### How the density of Na2TaNbO6 (R3) depends on biaxial strain in the (0001) plane: status of the search

My target is a density of 5.841 g/cm³ for Na2TaNbO6 (R3), with a tolerance of 0.020 g/cm³. I vary the biaxial strain in the (0001) plane and calculate each setting with PBE in CP2K 2026.2. For this question I am limited to the settings -3, -1.5, 0, +1.5 and +3 %, and I cannot place runs between them.

My first calculation was at +3 %. The result is 5.436 g/cm³. The value so far was too low. Since stretching a crystal usually lowers its density, I moved to 0 %, on the side this points to, and obtained 5.669 g/cm³. The change was in the right direction but too small. At −1.5 %, further along, the result is 5.792 g/cm³. The result is still short of the target, so I went further, to −3 %. The result there is 5.902 g/cm³. No setting meets the tolerance. The target of 5.841 g/cm³ lies between the results for −3 % and −1.5 %, which are neighbours among the available settings, but neither result is close enough. The closer of the two is −1.5 %, at 5.792 g/cm³. A straight line between the two results reaches the target at about −2.2 %.

The following table gathers the runs discussed above, listed in the sequence in which I performed them.

```
strain (%)  density (g/cm³)
3                     5.436
0                     5.669
−1.5                  5.792
−3                    5.902
```